Which of 8 crystals that contain scandium has a volume per atom of 15.33 Å³, within 0.30 Å³? Volume per atom is calculated one candidate at a time with PBE in VASP 6.6.1. Known mean atomic mass of the candidates:

```
candidate  structure  mean atomic mass (u)
ScCd       CsCl type                    79
LiSc2           R-3m                    32
KSc3Si4        Im-3m                    36
ScAl3N3        P-6m2                    24
Sc3As          Im-3m                    52
Sc2Al3As3      P-3m1                    49
ScSn3Se       P6/mmm                    96
Sc2GaP3        P-4m2                    42
```

Among crystals that contain scandium, a higher mean atomic mass has mostly gone with a larger volume per atom in earlier results. The choice follows this.

1. Beginning with ScSn3Se, the result is 33.44 Å³.
2. The result is too high, so ScAl3N3 follows, its mean atomic mass lower at 24 u. Result 14.66 Å³.
3. By a straight line through the last two points, the target lies near 27 u in mean atomic mass. LiSc2 (32 u) is nearest and gives 22.82 Å³.

The search stops here. Judging by the results so far and the rule that guided the search, the wanted crystal has a mean atomic mass between 24 u and 32 u. None of the candidates not yet tried is in that range. The closest so far is ScAl3N3, with 14.66 Å³.